Search for a given longitudinal speed of sound among crystals of space group R-3m that contain sulfur

For 9 crystals of space group R-3m that contain sulfur, the longitudinal speed of sound is calculated successively with MACE-MPA-0 in MACE until one is found with a value of 4.63 km/s, within 0.09 km/s.

The volumes per atom of the candidates are known from previous calculations and are given below.

| candidate | volume per atom (Å³) |
|---|---|
| LiMnS2 | 15.957 |
| Sn2SeS | 26.439 |
| Cd2SeS | 22.252 |
| Sn3PbS4 | 25.636 |
| Sc3InFe2S8 | 21.036 |
| Pb2SeS | 28.718 |
| MnNiS2 | 14.850 |
| HfSn3Se4S4 | 26.016 |
| NaCrS2 | 18.241 |

Earlier results for crystals of space group R-3m that contain sulfur show that those with a larger volume per atom mostly have a lower longitudinal speed of sound, and this tendency guides the choice of candidates.

For Sc3InFe2S8, the first candidate, the longitudinal speed of sound is found to be 5.62 km/s. The value lies above the target. The next candidate is therefore HfSn3Se4S4, with a larger volume per atom of 26.016 Å³, and its calculation yields 3.30 km/s. The last two results, taken along a straight line, suggest a volume per atom near 23.161 Å³. Among those not yet calculated, Cd2SeS comes closest at 22.252 Å³. Its result is 4.02 km/s. The search ended without a match. The results obtained and the rule that guided the search indicate that the sought crystal would have a volume per atom between 21.036 Å³ and 22.252 Å³, yet none of the remaining candidates falls within that range. The closest result was that of Cd2SeS, at 4.02 km/s.